The aim is to determine the pressure for which CsLiPb2Cl6 (P4/mmm) attains a lattice parameter a of 5.380 Å, within a tolerance of 0.020 Å. The calculations are carried out in UPET with PET-OMat-S. Calculations are available only at the following settings: 0, 1.5, 3, 4.5 and 6 GPa.

At 3 GPa, the initial calculation yields 5.445 Å.

So far the result is too high. It is known that pressure usually shortens the lattice parameters. The search therefore moves to 4.5 GPa, which yields 5.344 Å.

The search ends without a setting that satisfies the tolerance. The results for 3 GPa and 4.5 GPa, which are adjacent among the available settings, bracket the target of 5.380 Å, yet both fall outside the tolerance. The nearest result is 5.344 Å, at 4.5 GPa. A straight line between the two points meets the target at approximately 4.0 GPa.